### The Young's modulus of crystals of space group I-4m2 that contain antimony and the selection of a candidate

Which of 8 crystals of space group I-4m2 that contain antimony has a Young's modulus of 71 GPa, within 1 GPa, is settled here by calculating the candidates one after another with PET-OMAD-S in UPET 0.3.1. Listed in the following table is the formation energy of each candidate, as obtained in earlier calculations.

```
candidate   formation energy (eV/atom)
Al5BiSb4                       -0.0701
Ga3Sb2As                       -0.1675
In3SbP2                        -0.1263
Al2InSbAs2                     -0.2322
Al3Sb2P                        -0.2173
Al2GaSbAs2                     -0.2628
Al5SbAs2P2                     -0.3946
In3SbAs2                       -0.1427
```

For crystals of space group I-4m2 that contain antimony, earlier results indicate that a higher formation energy usually comes with a lower Young's modulus. The search uses this as a guide.

For Al2GaSbAs2, the first candidate, the Young's modulus comes out as 82 GPa.

Since the value is too high, a crystal with a higher formation energy is chosen next. This is Ga3Sb2As, with -0.1675 eV/atom, and it gives 76 GPa.

Drawing a straight line through the last two results places the target near a formation energy of -0.0881 eV/atom. The closest remaining candidate is Al5BiSb4, with -0.0701 eV/atom, which yields 71 GPa.

With this result inside the tolerance, the search among crystals ends after three runs.